# Determination of the thickness of a film with (010) faces at which NbMo2 (Fmmm) attains a specified mean nearest-neighbour distance

The question considered is which thickness of a film with (010) faces brings the mean nearest-neighbour distance of NbMo2 (Fmmm) to 2.7250 Å, with a tolerance of 0.0004 Å. It is answered by SevenNet-0 calculations in SevenNet. The search is restricted to the computed settings, namely 4.5, 6.8, 9 and 11.3 Å.

The search begins at 4.5 Å, where the result is 2.6616 Å. A value that is too low at the outermost setting leaves only one direction open. This was the outcome of the first run, and the search continued with 6.8 Å, which gave 2.7192 Å. The last step moved in the right direction but not far enough. The next run, at 9 Å, gives 2.7250 Å. The search therefore ends, having required three runs in total.

For reference, every run described above is collected in the table below, in chronological order.

```json
[
  {"thickness (Å)": 4.5, "mean nearest-neighbour distance (Å)": 2.6616},
  {"thickness (Å)": 6.8, "mean nearest-neighbour distance (Å)": 2.7192},
  {"thickness (Å)": 9, "mean nearest-neighbour distance (Å)": 2.7250}
]
```